Finding the biaxial strain in the (001) plane that gives Ba2TiSnO6 (P4/mmm) its desired band gap

At which biaxial strain in the (001) plane does the band gap of Ba2TiSnO6 (P4/mmm) reach 2.32 eV, within 0.02 eV? Calculations with PBE in the unnamed code are used to answer this question. Within this study, a crystal can be computed at -1.6, -0.8, 0, +0.8 and +1.6 % only.

The first run, at 0 %, gives 2.22 eV.

Because the value is below the target and its trend is not yet known, the next run is placed at −0.8 %. It gives 2.33 eV.

That is close enough to the target of 2.32 eV, so the search stops after two runs.